Screening point defects in crystals that contain nitrogen for a chosen value of the substitution energy

We have 8 point defects in crystals that contain nitrogen and want one with a substitution energy of 1.509 eV, give or take 0.300 eV. The substitution energy is obtained from HSE06 calculations in the unnamed plane-wave code, for one candidate after another.

For reference, the table below lists the change in volume per atom of every candidate, taken from earlier calculations.

```
candidate  crystal structure                      defect  change in volume (%)
Zr2InN              P6_3/mmc   C-doped, cell of 32 atoms                  0.62
Si3N4                 P6_3/m  Ir-doped, cell of 42 atoms                  1.34
MgSiN2                Pna2_1  Sb-doped, cell of 32 atoms                  3.57
BeSiN2                Pna2_1   S-doped, cell of 64 atoms                  1.97
Y4TaN5                    I4   O-doped, cell of 40 atoms                 -0.59
TaN                  WC type  Ti-doped, cell of 36 atoms                 -0.46
TaNO                    C2/m  Bi-doped, cell of 48 atoms                  1.20
GaN                 wurtzite  Sb-doped, cell of 36 atoms                  2.90
```

For point defects in crystals that contain nitrogen, previous results suggest that the substitution energy is mostly higher where the change in volume per atom is larger. The choice is guided by this. Our first choice is Ti-doped TaN. Its substitution energy is -0.448 eV. The result lies below the target. We therefore move to C-doped Zr2InN, with a larger change in volume per atom of 0.62 %, and obtain 1.130 eV. A straight line through the last two results puts the target at a change in volume per atom of about 0.88 %. Of the candidates left, Bi-doped TaNO comes nearest (1.20 %), and it gives 7.793 eV. It is worth recording where this search finishes. The bounds on the change in volume per atom are 0.62 % and 1.20 %, fixed by the results so far and by the guiding rule, and no untried crystal falls between them. The best we managed was 1.130 eV, for C-doped Zr2InN, after three runs in total.